This memo tracks a search: for BeO (P4_2/mnm), what strain along [100] under uniaxial stress brings the minimum direct gap to 7.98 eV within 0.01 eV? Each run uses r2SCAN in the unnamed plane-wave code. The settings available for runs are 0, +1.5, +3 and +4.5 %, and only those.

Our first run is at +4.5 %. It comes out at 7.88 eV. Too low at the very first setting, which was already at the edge of the range. So the search can only continue on one side, and +3 % is the next stop. It returns 7.98 eV. That is inside the tolerance, so the search stops here after two runs.